One at a time, 11 crystals that contain gallium are calculated with PET-MAD-S 1.6 in UPET until one has a formation energy of -1.013 eV/atom, within 0.030 eV/atom.

The volume per atom of the candidates, taken from earlier calculations, is listed below.

```
candidate    structure  volume per atom (Å³)
Ga2BiSb            R3m                  30.5
AlGa5As2N4        P3m1                  14.5
CaLiGa2          F-43m                  18.9
AlGaInAs3         I4mm                  21.6
Al2Ga3As3P2       Imm2                  21.8
Nb2GaC        P6_3/mmc                  14.5
GaInBiAs          Pmm2                  30.1
Al2GaSb2As       I-4m2                  27.0
Ga3Pt2Sn           R3m                  18.7
Sc2AlGaN4       I4/mmm                  10.2
ScAlGa4N6         P3m1                  11.7
```

The choice is guided by earlier results for crystals that contain gallium: where the volume per atom is larger, the formation energy is mostly higher as well.

First comes CaLiGa2, which gives -0.322 eV/atom.

The value is too high, so ScAlGa4N6 is tried next for its smaller volume per atom of 11.7 Å³. It gives -1.005 eV/atom.

This is the crystal that was looked for, and the search ends.